Setting the transverse strain of CdS (wurtzite) by strain along [11-20] under uniaxial stress

For CdS (wurtzite), the strain along [11-20] under uniaxial stress is varied until the transverse strain equals -0.578 % within 0.080 %. Each run is a PBEsol calculation in VASP. Calculations can be carried out for -2, -1, +1 and +2 % only, and at no other setting.

Starting at -1 %, the calculation gives 0.361 %.

The current value is too high. Since a crystal that is stretched in one direction usually shrinks across it, the next run uses +2 %. It gives -0.747 %.

Since the target falls between the values at -1 % and +2 %, +1 % is chosen next. Result: -0.369 %.

The results for the adjacent settings +1 % and +2 % enclose -0.578 %, yet each lies outside the tolerance. The closest result belongs to +2 % and amounts to -0.747 %. Joining the two results by a straight line gives an estimate of about +1.6 % for the target.